# Search among bismuth-doped crystals for a crystal with a given change in volume per atom

Among 12 bismuth-doped crystals, a crystal with a change in volume per atom of 2.6 %, within 0.1 %, was sought. Candidates were calculated one after another using PBEsol in the unnamed code.

Earlier calculations had already given distance to the site's neighbours for every candidate. These values are listed below.

```
candidate     crystal structure                      defect  mean distance to neighbours (Å)
Ca3GeO                     Imma  Bi-doped, cell of 30 atoms                           3.3817
Sc2Ge2O7                   C2/m  Bi-doped, cell of 33 atoms                           2.0902
Ga2TeSe2                 I4_1md  Bi-doped, cell of 30 atoms                           2.7116
Zn4Hg2Te3Se3               P3m1  Bi-doped, cell of 36 atoms                           2.6564
Sr2VO4                   I4/mmm  Bi-doped, cell of 35 atoms                           2.2180
Al2Ga4Sb5As                P3m1  Bi-doped, cell of 48 atoms                           2.6959
Ga4SnSb2Te                I-42m  Bi-doped, cell of 32 atoms                           2.7263
ZnCuAgSnTe4                 I-4  Bi-doped, cell of 32 atoms                           2.9697
MnCo2Sn                 Heusler  Bi-doped, cell of 32 atoms                           2.5881
Hf4TiC2N3                   R3m  Bi-doped, cell of 30 atoms                           2.4236
MnCuSb             half-Heusler  Bi-doped, cell of 24 atoms                           2.6477
AgInTe2                   I-42d  Bi-doped, cell of 32 atoms                           2.8388
```

Candidates were picked using a trend seen in earlier results for bismuth-doped crystals, where those with a larger distance to the site's neighbours mostly showed a smaller change in volume per atom. Starting with Bi-doped AgInTe2, the result was 0.3 %. The result was below the target, so the next candidate had a smaller distance to the site's neighbours. This was Bi-doped Hf4TiC2N3 (2.4236 Å), which gave 2.5 %. The tolerance was met with this crystal, and the search ended.